The hunt through point defects in crystals that contain aluminium for a given change in volume per atom

One by one, 11 point defects in crystals that contain aluminium can be calculated with GFN1-xTB in tblite 0.8.0. The question is which of them has a change in volume per atom of 0.9 %, within 0.1 %. Earlier calculations supply one number per candidate, the distance to the site's neighbours:

```json
[
  {"candidate": "Al2Ga3As2P3", "crystal structure": "Cm", "defect": "11.1% Hg", "mean distance to neighbours (Å)": 2.661},
  {"candidate": "Al4As3P", "crystal structure": "Pmm2", "defect": "Cd-doped, cell of 32 atoms", "mean distance to neighbours (Å)": 2.681},
  {"candidate": "Al3GaP4", "crystal structure": "P-43m", "defect": "Hg-doped, cell of 32 atoms", "mean distance to neighbours (Å)": 2.639},
  {"candidate": "Al2Ga5As7", "crystal structure": "R3m", "defect": "Zn-doped, cell of 42 atoms", "mean distance to neighbours (Å)": 2.547},
  {"candidate": "Al4SbP3", "crystal structure": "P-43m", "defect": "Sn-doped, cell of 32 atoms", "mean distance to neighbours (Å)": 2.542},
  {"candidate": "Al2Ga3As5", "crystal structure": "R3m", "defect": "6.67% Sn", "mean distance to neighbours (Å)": 2.611},
  {"candidate": "Al2Ga3SbAs4", "crystal structure": "R3m", "defect": "Cd-doped, cell of 30 atoms", "mean distance to neighbours (Å)": 2.677},
  {"candidate": "Al7GaP8", "crystal structure": "Pm", "defect": "As-doped, cell of 32 atoms", "mean distance to neighbours (Å)": 2.469},
  {"candidate": "Al4AsP3", "crystal structure": "Pm", "defect": "6.25% Zn", "mean distance to neighbours (Å)": 2.553},
  {"candidate": "Al3BAs4", "crystal structure": "Amm2", "defect": "Ge-doped, cell of 32 atoms", "mean distance to neighbours (Å)": 2.666},
  {"candidate": "AlGa5As5P", "crystal structure": "P3m1", "defect": "6.67% Te", "mean distance to neighbours (Å)": 2.708}
]
```

The search is guided by earlier results for point defects in crystals that contain aluminium, in which a larger distance to the site's neighbours usually came with a larger change in volume per atom.

For Zn-doped Al2Ga5As7, the first candidate, the result is 0.1 %.

The result is too low. Aiming higher, we pick a candidate with a larger distance to the site's neighbours, namely Hg-doped Al3GaP4 with 2.639 Å, and obtain 0.9 %.

This is the crystal the search was looking for, found after two runs.